## Setting the lattice parameter c of AlGa4AsP4 (Cm) by means of the share of Ga replaced by In

The question here is at which share of Ga replaced by In the lattice parameter c of AlGa4AsP4 (Cm) reaches 9.5734 Å, within 0.0300 Å. I answered it with PET-OMat-S+D3(BJ) calculations in UPET. I could run the calculations only at the following settings: 0, 25, 50, 75 and 100 %.

My first calculation was made at 0 % and gave 9.5110 Å. Since the first result, taken at the outermost setting, was too low, only one direction was left to explore. The next run used 50 % and returned 9.8062 Å. Since the target falls between the values at 0 % and 50 %, the next run was at 25 %, between the two. The result was 9.6514 Å. This search found no suitable setting. For the neighbouring settings 0 % and 25 %, the results lie on either side of 9.5734 Å, each outside the tolerance. I take 0 %, at 9.5110 Å, as the closest, and linear interpolation suggests about 11 %.